I was looking for one among 9 crystals of space group P-31m that contain oxygen with a band gap of 5.0 eV, to within 0.1 eV. Each candidate was calculated in turn in GPAW using HSE06@PBE. I used structures that had been relaxed beforehand with PBE.

The table below gives the known mean atomic mass of each candidate.

| candidate | mean atomic mass (u) |
|---|---|
| SrSb2O6 | 47.46 |
| CdAs2O6 | 39.81 |
| PbSb2O6 | 60.75 |
| CaAs2O6 | 31.77 |
| CaSb2O6 | 42.18 |
| HgAs2O6 | 49.60 |
| SrAs2O6 | 37.05 |
| BaSb2O6 | 52.98 |
| PbAs2O6 | 50.34 |

In earlier results for crystals of space group P-31m that contain oxygen, the band gap was mostly smaller when the mean atomic mass was higher, which I used to pick the next candidate.

I started with HgAs2O6, which gave 2.2 eV. The result fell short, so the next pick was CaAs2O6, which has a lower mean atomic mass (31.77 u). That gave 5.0 eV. With this crystal inside the tolerance, the search was complete after two runs.